The question here is which share of Al replaced by Ga brings the mean nearest-neighbour distance of AlN (rock salt) to 2.02 Å, with a tolerance of 0.01 Å. The runs were done with MS2 in GPAW 26.7.0. Only the settings 0, 25, 50, 75 and 100 % are available for runs.

We start at 25 % and obtain 2.05 Å. The result lies too high. A single run shows no direction, so we add one at 50 %, giving 2.08 Å. A straight line through the last two runs reaches the target at about 0 %. The nearest available setting is 0 %, which gives 2.02 Å. This result is close enough to 2.02 Å, so we stop here.